The aim is to find the pressure that gives ZrHf2N2 (R3m) a lattice parameter c of 23.32 Å, within 0.02 Å. This is worked out with a series of calculations using r2SCAN-L in VASP. The possible settings are 0, 2.5, 5 and 10 GPa. Runs at other values are not an option.

The search opens at 0 GPa, with a result of 23.48 Å. The value so far is too high. Since pressure usually shortens the lattice parameters, the next setting to try is 2.5 GPa, which gives 23.39 Å. The last two runs, joined by a straight line, reach the target at roughly 4.4 GPa. So the next run is at 5 GPa, the nearest setting available, giving 23.31 Å. That is close enough, and the search ends.